# A survey of crystals that contain cadmium for a target band gap

Among 10 crystals that contain cadmium, we seek one whose band gap is 0.4 eV within 0.1 eV, calculating candidates one by one with PBE in VASP 6.6.1. The geometries used here are those obtained from an earlier relaxation with PBEsol. Each candidate's mean atomic mass is known from the outset and appears in the table that follows.

```
candidate,mean atomic mass (u)
Cd4AgRh (I4/mmm),110
Li2CdSnS4 (Pmn2_1),47
CdAu (WC type),155
CdGeH3F3 (Pmmm),31
ZnCdC2O6 (R32),30
MgCd4Te2Se3 (R3m),97
Cd5PbSe6 (P-3m1),104
CdHgSeS (P3m1),106
ZnCdGe2O6 (R3),42
CdSnO3 (R-3),56
```

In earlier results for crystals that contain cadmium, the mean atomic masses and band gaps have mostly moved in opposite directions, a higher mean atomic mass usually meaning a smaller band gap. The selection follows this pattern. The first candidate is ZnCdC2O6, whose band gap comes out at 3.3 eV. This is too high, so a crystal with a higher mean atomic mass is taken next: Cd4AgRh, whose mean atomic mass is 110 u. It gives 0.0 eV. The two most recent results, taken as lying on a straight line, indicate a mean atomic mass of approximately 100 u. MgCd4Te2Se3, with 97 u, is closest to this and yields 0.4 eV. As the value lies within the tolerance of the target, this crystal is the one sought, found after three runs.